The task is to find the biaxial strain in the (110) plane at which Ca3Pb (Cu3Au type) has a density of 4.16 g/cm³, to within 0.01 g/cm³. The calculations use r2SCAN in VASP 6.6.1. The available settings are -2, -1, 0, +1 and +2 %, and no others can be used for a run.

We begin with 0 %, which gives 4.23 g/cm³. At this point the value is too high. Recall that stretching a crystal usually lowers its density. Following this, we move to +2 %, which gives 4.09 g/cm³.

From the last two runs, a straight line suggests +1.0 %. We take the nearest available setting, +1 %, and obtain 4.16 g/cm³. This is close enough to 4.16 g/cm³, so the search is complete after three runs.